Aim: find which of 11 crystals that contain lead has a formation energy of −2.809 eV/atom, within 0.100 eV/atom. The formation energy is calculated with PBEsol in GPAW 26.7.0, one candidate at a time. The candidates and their mean nearest-neighbour distance, as known from earlier calculations, are as follows.

\begin{tabular}{lrr}
\hline
candidate & structure & mean nearest-neighbour distance (Å) \\
\hline
Ba3Nb2PbO9 & P6\_3/mmc & 2.15 \\
TlPbBr3 & cubic perovskite & 3.15 \\
SrTi2PbO6 & Fm-3m & 2.12 \\
Ti4Pb2O9F2 & C2/m & 1.99 \\
ZnPb4Te3S2 & C2/m & 2.78 \\
SnPb2S3 & P-3m1 & 2.91 \\
V2SnPbH2 & Pmm2 & 2.18 \\
Cs2SnPbBr6 & P4/m & 3.07 \\
Mg2ZnPbTe4 & Cm & 2.73 \\
MgIn2Pb & P6\_3/mmc & 3.08 \\
Ba3Pb3P4S16 & C2/m & 2.27 \\
\hline
\end{tabular}

Guide for the search: in earlier results for crystals that contain lead, the formation energy is mostly higher where the mean nearest-neighbour distance is larger.

1. The first candidate, TlPbBr3, gives −0.846 eV/atom.
2. Above the target. Next candidate: Ba3Pb3P4S16, with a smaller mean nearest-neighbour distance of 2.27 Å. Result: −0.834 eV/atom.
3. The result for Ba3Pb3P4S16 moved away from the target. This goes against the rule of thumb. So the mean nearest-neighbour distance is not all that counts. The search goes on. Since the result was above the target, I moved to a smaller mean nearest-neighbour distance and took Ti4Pb2O9F2 (1.99 Å). This gave −2.752 eV/atom.

This crystal is the one sought. The search ends.